For InAgPBr (P2/m), the pressure is sought at which the lattice parameter b comes to 3.811 Å (within 0.007 Å). The runs use r2SCAN in the unnamed plane-wave code. Only the settings 0, 1.5, 3 and 6 GPa are available for runs.

At 0 GPa the first run gives 3.943 Å. The result so far is too high. As pressure usually shortens the lattice parameters, the search moves to 1.5 GPa, which yields 3.898 Å. A straight line through the last two runs reaches the target at about 4.4 GPa. The nearest available setting is 3 GPa, which gives 3.864 Å. Drawing a straight line through the last two results puts the target near 5.3 GPa. The run at 6 GPa, the nearest setting, gives 3.811 Å. The result is close enough to 3.811 Å, and the search is complete after four runs.

Summary of all runs, in chronological order:

| pressure (GPa) | b (Å) |
|---|---|
| 0 | 3.943 |
| 1.5 | 3.898 |
| 3 | 3.864 |
| 6 | 3.811 |